Finding the thickness of a film with (100) faces at which RuB2 (Pmmn) reaches a target density of states near the Fermi level

For RuB2 (Pmmn), the thickness of a film with (100) faces is sought at which the density of states near the Fermi level equals 0.271 states/eV per atom to within 0.004 states/eV per atom. The runs use r2SCAN in VASP. Calculations can be done at 4.3, 5.7, 7.1 and 8.6 Å and at no other setting.

Starting at 4.3 Å, the result is 0.362 states/eV per atom. A value that is too high at the outermost setting leaves a single direction open. The search therefore continues with 5.7 Å and obtains 0.334 states/eV per atom.

The last step went the right way but not far enough, so the next run is at 7.1 Å, further on. It gives 0.299 states/eV per atom. The direction was right, but the step was too short. A run further on, at 8.6 Å, gives 0.272 states/eV per atom. This is within the tolerance, and the search ends.